Using VASP 6.6.1 with TPSS, we search for the biaxial strain in the (001) plane that brings the density of MgAg (CsCl type) to 5.977 g/cm³ within 0.010 g/cm³. Runs can be carried out only at -1.5, 0, +1.5 and +3 %, with no intermediate settings.

We start at 0 % and obtain 6.040 g/cm³. The value obtained so far is too high. It is known that stretching a crystal usually lowers its density, so the search moves to +3 % and obtains 5.874 g/cm³. The last two results, joined by a straight line, meet the target at roughly +1.1 %. At +1.5 %, the nearest setting, the calculation yields 5.981 g/cm³. The result is close enough to the target of 5.977 g/cm³, so no further runs are needed.

Below, the runs appear in the order in which they were made.

| strain (%) | density (g/cm³) |
|---|---|
| 0 | 6.040 |
| 3 | 5.874 |
| 1.5 | 5.981 |